The question for Bi2Se3 (Pnma) is at which share of Se replaced by S its mean nearest-neighbour distance reaches 2.80 Å, within 0.01 Å. We answer it with PBEsol calculations in VASP. We cannot choose the setting freely, because runs are possible only at 0, 33.3, 66.7, 83.3 and 100 %.

We start at 83.3 % and obtain 2.69 Å. The result is too low, but from one point we cannot yet see the direction. A second run at 33.3 % gives 2.75 Å. The change was in the right direction, yet too small. Going further, to 0 %, gives 2.80 Å. Since this lies within the tolerance, no further runs are needed. In total the search took three runs.